To settle which biaxial strain in the (110) plane yields a mean nearest-neighbour distance of 2.639 Å for BaMn2As2 (I4/mmm), within 0.001 Å, a series of PBEsol calculations was run in the unnamed code. Runs are available at 0, +1, +2 and +3 % and at no other settings.

To begin with, a run at 0 % gives 2.633 Å. So far the result is too low. Physics offers a guide here: stretching a crystal usually moves its atoms apart. Following that hint, the next run uses +2 % and yields 2.645 Å. A straight line through the last two runs reaches the target at about +1.0 %. The nearest available setting is +1 %, which gives 2.639 Å. That falls inside the tolerance, which brings the search to a close.